Adjusting biaxial strain in the (001) plane to set the band gap of AlGaIn3As3P2 (Cm)

This search determines the biaxial strain in the (001) plane that brings the band gap of AlGaIn3As3P2 (Cm) to 0.347 eV, within 0.005 eV. Calculations use LDA and are performed in CP2K 2026.2. Runs are available only at the following settings: 0, +1, +2 and +3 %.

Starting at +3 %, the result is 0.261 eV. The initial run, at the outermost available setting, gave a value that is too low. One side of the range is left. +2 % is tried next and yields 0.348 eV. This meets the target within the tolerance, which concludes the search.